Solving for biaxial strain in its plane at a prescribed electron affinity of ZrTiSnSe6 (single layer)

Target: an electron affinity of 5.19 eV within 0.01 eV for ZrTiSnSe6 (single layer). Variable: biaxial strain in its plane. Calculations: HSE06, VASP. The crystal structures were relaxed beforehand with r2SCAN. Restriction: the setting is limited to -1.2, 0, +1.2 and +2.4 %.

At 0 %, the first run gives 5.23 eV. Since the value is too high and one run cannot show the direction, the next run is at +1.2 %. It gives 5.27 eV.

A straight line through the last two runs reaches the target at about −1.2 %. The nearest available setting is −1.2 %, which gives 5.19 eV. This is within the tolerance, and the search ends.

The following table gives every run above, in chronological order.

```json
[
  {"strain (%)": 0, "electron affinity (eV)": 5.23},
  {"strain (%)": 1.2, "electron affinity (eV)": 5.27},
  {"strain (%)": -1.2, "electron affinity (eV)": 5.19}
]
```